To find where the in-plane stress of ScAlN2 (R-3m) equals 4.89 GPa within 0.90 GPa, we vary the biaxial strain in the (0001) plane and calculate each setting with PBEsol in VASP. We compute this quantity only at -1.6, -0.8, +0.8 and +1.6 %.

We start at -1.6 % and obtain -9.66 GPa. With the current value too low, we turn to +0.8 %, because more stretching needs more tensile stress. This run yields 4.39 GPa. With this value inside the tolerance around the target of 4.89 GPa, the search concludes.